Calculations (PBEsol, GPAW) are used to find at which share of Te replaced by S the mean nearest-neighbour distance of WTe2 (single layer) equals 2.5262 Å, to within 0.0200 Å. The available settings are limited to 0, 25, 62.5, 87.5 and 100 %.

The search begins at 62.5 %, which gives 2.4867 Å.

Result too low. A second setting, 87.5 %, is tested to fix the direction. It gives 2.4316 Å.

The last step went the wrong way, so 25 %, on the other side, is tried next. It gives 2.5948 Å.

The results for the neighbouring settings 25 % and 62.5 % enclose the target of 2.5262 Å, but neither lies within the tolerance, so no suitable setting was found. The nearer of the two is 62.5 %, which gave 2.4867 Å. Interpolating linearly, the target is reached at about 49 %.

A record of all runs, in chronological order, is given below.

| share replaced (%) | mean nearest-neighbour distance (Å) |
|---|---|
| 62.5 | 2.4867 |
| 87.5 | 2.4316 |
| 25 | 2.5948 |